# Finding a crystal with a target band gap among crystals of space group P3m1 that contain hydrogen

We screen 8 crystals of space group P3m1 that contain hydrogen for a band gap of 5.346 eV, allowing 0.200 eV, with sequential PBE0@PBE calculations in GPAW 26.7.0. We relax all crystal structures with PBEsol before these calculations. All candidates come with a known mean atomic mass, given in the following table.

| candidate | mean atomic mass (u) |
|---|---|
| LiAgB2H8 | 12.0 |
| SrAlSiH | 35.9 |
| SrAlGeH | 47.1 |
| KAgB2H8 | 14.7 |
| KLaZnH6 | 27.7 |
| SrGaSiH | 46.6 |
| SrGaGeH | 57.7 |
| BaAlGeH | 59.5 |

The choice of candidates follows a trend seen in earlier results for crystals of space group P3m1 that contain hydrogen. In these, a higher mean atomic mass usually comes with a smaller band gap. We start with KLaZnH6 and obtain a band gap of 3.558 eV. To bring the value up, we move to LiAgB2H8, which has a lower mean atomic mass (12.0 u). Its result is 5.768 eV. From a straight line through the two most recent results, the target corresponds to a mean atomic mass of about 15.0 u. The closest remaining crystal is KAgB2H8 (14.7 u), with a result of 5.348 eV. This makes it the crystal sought, and the search stops here.